The question is at which share of Mg replaced by Ti the elastic constant C33 of MgB2 (P6/mmm) reaches 482.0 GPa, within 10.0 GPa. Calculations with PBEsol in VASP answer it. Calculations are available only at 0, 25, 75 and 100 %, so the answer must be chosen from these settings.

In the first run, at 25 %, the value obtained is 301.6 GPa. This is too low, and one run does not show which way to go, so a second run follows at 0 %. It gives 278.9 GPa.

The last step went the wrong way, so the next run is on the other side, at 75 %. It gives 436.5 GPa. A straight line through the last two runs reaches the target near 97 %. The nearest available setting, 100 %, gives 477.3 GPa. This agrees with the target of 482.0 GPa within the tolerance, so the search ends after four runs.